This memo records a search for the strain along [1-100] under uniaxial stress at which Cs2TiF6 (P-3m1) has a transverse strain of 0.5 %, within 0.1 %, using PBEsol in GPAW 26.7.0. Only the settings -2.4, -1.2, +1.2 and +2.4 % can be run.

The first run, at +2.4 %, gives -0.7 %. Status: too low. Because a crystal that is stretched in one direction usually shrinks across it, the search moves to -1.2 %, which yields 0.5 %. The target of 0.5 % is met within tolerance, and the search stops here.